We search among 16 crystals of space group P4/nmm for one with a shear modulus of 65.56 GPa. A difference of 3.00 GPa is allowed. Each candidate is calculated in turn with r2SCAN in the unnamed plane-wave code. The mean nearest-neighbour distance of every candidate is known from earlier calculations. Here they are.

| candidate | mean nearest-neighbour distance (Å) |
|---|---|
| LaGaRu | 2.70 |
| TaSeN | 2.37 |
| ZrGeTe | 2.87 |
| ThSbTe | 3.24 |
| ZrNiP2 | 2.45 |
| LaRuC | 2.42 |
| LaMgBN | 1.97 |
| ZrTiCu | 2.71 |
| ThNCl | 2.64 |
| LaClO | 2.65 |
| ThInTe | 3.17 |
| NaZnGe | 2.74 |
| NaAgTe | 3.01 |
| CsMgBi | 3.31 |
| NaMgBi | 3.06 |
| TiMnCo4Sn2 | 2.59 |

Among crystals of space group P4/nmm, a larger mean nearest-neighbour distance mostly goes with a lower shear modulus. Earlier results show this. It guides our choice.

We start with ThNCl. The result is 44.83 GPa.

Too low. We need a smaller mean nearest-neighbour distance, so we take TaSeN (2.37 Å). It gives 66.09 GPa.

So this is the crystal we were looking for.